Target: a density of states near the Fermi level of 0.896 states/eV per atom ± 0.004 states/eV per atom for ZrTaCu2 (P4mm). Runs with PBEsol in VASP 6.6.1 vary the biaxial strain in the (001) plane until the target is met. Runs are possible only at 0, +1, +2 and +3 %.

Starting at 0 %, the calculation returns 0.878 states/eV per atom. The first run sits at an end of the available range, and its value is too low. This leaves settings on one side only. The next run uses +1 % and gives 0.897 states/eV per atom. This meets the target of 0.896 states/eV per atom within the tolerance, and the search stops. Between the runs, an interpolation puts exactly 0.896 states/eV per atom at about +0.95 %.